### Identifying, among crystals that contain boron, a crystal with a specified formation energy

To find a crystal with a formation energy of 0.654 eV/atom, within 0.050 eV/atom, among 12 crystals that contain boron, the candidates are calculated successively with rev-vdW-DF2 in Quantum ESPRESSO 7.5. For each candidate, the mean nearest-neighbour distance has been determined in earlier calculations. These values are collected below.

| candidate | mean nearest-neighbour distance (Å) |
|---|---|
| ScBN2 (P-62m) | 1.633 |
| ScB2N3 (R-3c) | 1.558 |
| InB7N8 (Cmm2) | 1.497 |
| Ga5BN6 (P-62m) | 1.722 |
| GaBN2 (Pmm2) | 1.548 |
| ScB7N8 (Amm2) | 1.482 |
| In2B2PN3 (Pmm2) | 1.834 |
| BSbN2 (Pmma) | 1.618 |
| B3SbN2 (P31m) | 1.601 |
| AlB5N6 (Amm2) | 1.477 |
| BAsN2 (R3m) | 1.713 |
| Ga2BN3 (Amm2) | 1.589 |

In earlier results for crystals that contain boron, the mean nearest-neighbour distance and the formation energy mostly rise together, those with a larger mean nearest-neighbour distance having a higher formation energy. This serves as a guide to the choice.

1. The search begins with ScB2N3, whose formation energy is calculated to be -1.144 eV/atom.
2. Since the value falls short of the target, the next candidate should have a larger mean nearest-neighbour distance. The choice falls on In2B2PN3 (1.834 Å), which gives 0.634 eV/atom.

This crystal is therefore the one sought, and the search ends.